The task is to find the pressure at which LaPb3 (Cu3Au type) has a heat capacity at 300 K of 25.59 J/(K·mol of atoms), to within 0.06 J/(K·mol of atoms). The calculations use PET-OMAD-S in UPET. The data set covers the settings 0, 2, 4 and 8 GPa and no others.

Run one is made at 4 GPa. It gives 25.46 J/(K·mol of atoms). The value falls short of the target, but from one run the direction cannot be known. A second run at 8 GPa gives 25.22 J/(K·mol of atoms). Drawing a straight line through the last two points gives about 1.8 GPa for the target. The nearest setting we can use is 2 GPa. It gives 25.77 J/(K·mol of atoms). The target of 25.59 J/(K·mol of atoms) lies between the results for 2 GPa and 4 GPa, which are neighbouring settings, but neither result is within the tolerance. The closer of the two is 4 GPa, at 25.46 J/(K·mol of atoms). A straight line between the two results reaches the target at about 3.2 GPa.